Looking through films that contain silver for a crystal with a given surface energy

This search asks which of 8 films that contain silver reaches a surface energy of 1.91 J/m², within 0.05 J/m². The surface energy is computed for a single candidate at each step, with LDA in the unnamed code. The table below lists the mean nearest-neighbour distance for every candidate, taken from earlier calculations.

```
candidate	crystal structure	film	mean nearest-neighbour distance (Å)
Cu2AgSn(010)	P2_1/m	6.5 Å	2.60
TiAg(110)	P4/nmm	4.0 Å	2.69
LiAg2(001)	P2/m	20.2 Å	2.69
Ag2O(111)	Pn-3m	8.0 Å	2.02
AlAgTe2(110)	I-42d	8.8 Å	2.60
Al5Ag(001)	P2/m	20.8 Å	2.78
Ti2Ag(001)	I4/mmm	11.9 Å	2.79
Ti2InAg(110)	P4mm	4.6 Å	2.60
```

In earlier results for films that contain silver, mean nearest-neighbour distance and surface energy mostly rise together: a larger mean nearest-neighbour distance tends to mean a higher surface energy. First up is Cu2AgSn(010). Its surface energy is 1.07 J/m². With the result below the target, the next choice is Ti2Ag(001), which has a larger mean nearest-neighbour distance of 2.79 Å. Its result is 3.06 J/m². Since the result is above the target, we pick a crystal with a smaller mean nearest-neighbour distance, namely TiAg(110) (2.69 Å). It gives 1.88 J/m². That meets the target of 1.91 J/m², and this crystal is the one we were after.